### Which of the crystals with the wurtzite structure has the wanted elastic constant C11

The task is to find, among 12 crystals with the wurtzite structure, one with an elastic constant C11 of 75.90 GPa, give or take 6.00 GPa. Each candidate is calculated in turn with PET-OMAD-S+D3(BJ) in UPET.

Each candidate's volume per atom is already known from past calculations. The table gathers them in one place.

```
candidate,volume per atom (Å³)
InP,24.7
AlP,20.0
InAs,27.4
AlN,10.3
InN,15.2
CdTe,33.0
CdS,24.0
AlAs,22.2
InSb,33.3
ZnO,11.6
AlSb,28.2
CdSe,27.3
```

In earlier results for crystals with the wurtzite structure, those with a larger volume per atom mostly had a lower elastic constant C11. This rule shapes which candidate comes next.

Starting with CdS, we get 85.61 GPa. This is above the target. A candidate with a larger volume per atom should help, and CdSe has one, at 27.3 Å³. Its result is 73.34 GPa. It lies within the tolerance, so this is the crystal that was sought. The search took two runs.